The question here is which of 8 crystals of space group Cmmm has an effective electron mass of 0.633 mₑ, to within 0.010 mₑ. I calculated the effective electron mass of the candidates one after another with PBE, using CP2K 2026.2. The structures used here had been relaxed with r2SCAN in advance.

The minimum direct gap of every candidate is known from earlier calculations and is given in the following table.

```
candidate   minimum direct gap (eV)
La2TaAlO7                      0.72
Ca2OF2                         3.38
Pb2OF2                         1.54
Sr2OF2                         3.13
YNbO4                          2.43
NbBiO4                         1.37
Zr2HfPb3S9                     0.94
La2LuTaO7                      2.97
```

For crystals of space group Cmmm, previous results indicate that the effective electron mass is mostly larger when the minimum direct gap is larger. This guided my selection. I started the search with Sr2OF2, whose effective electron mass came out as 0.547 mₑ. With the result too low, I selected Ca2OF2, which has a larger minimum direct gap of 3.38 eV. It yielded 0.633 mₑ. This crystal is therefore the one I was looking for.